I ran PBE in VASP to find the shear strain between [1-100] and [0001] at which Tl3SbTe3 (R3m) reaches a mean nearest-neighbour distance of 3.050 Å. The tolerance was 0.001 Å. The runs are limited to 0, +1.5, +3 and +4.5 %.

The first run, at 0 %, gives 3.068 Å. My first run sat at the very end of the available settings. Its value came out too high. So the search can only move in one direction. I ran +1.5 % next. The result is 3.066 Å.

The last step helped, but not enough. +4.5 %, further along, gives 3.050 Å. This is close enough to 3.050 Å. The search ends after three runs.

For reference, this is the full list of runs in order.

```
strain (%)  mean nearest-neighbour distance (Å)
0                                         3.068
1.5                                       3.066
4.5                                       3.050
```